The 12 crystals that contain carbon are searched for an electronic permittivity of 3.342, within 0.200, by calculating one candidate at a time with PBEsol in VASP 6.6.1.

The minimum direct gap of each candidate is known from earlier calculations:

| candidate | minimum direct gap (eV) |
|---|---|
| KSeCN (Pbcm) | 3.648 |
| CuAg2C3S3N3 (Cm) | 2.355 |
| CaMgC2O6 (R-3) | 5.433 |
| Si4GeC5 (I-4) | 1.970 |
| ZnCO3 (R-3c) | 4.539 |
| BaC2 (I4/mmm) | 2.120 |
| CuTeCN (P6_3mc) | 1.393 |
| Si5PbC6 (P31m) | 2.458 |
| YAlCO (P6_3mc) | 2.111 |
| LiCNO (R3m) | 4.808 |
| MgC2 (rutile) | 2.731 |
| CuCNO (P6_3mc) | 1.384 |

For crystals that contain carbon, earlier results link a larger minimum direct gap mostly to a lower electronic permittivity. The search uses this to choose candidates.

Starting with CuTeCN gives 5.421. The result is too high, so MgC2 follows, with a larger minimum direct gap of 2.731 eV. It yields 4.262. A straight line through the last two results puts the target at a minimum direct gap of about 3.793 eV. Of those left, KSeCN comes nearest (3.648 eV) and gives 3.207. With the result inside the tolerance of the target, this crystal is the one sought. The search took three runs.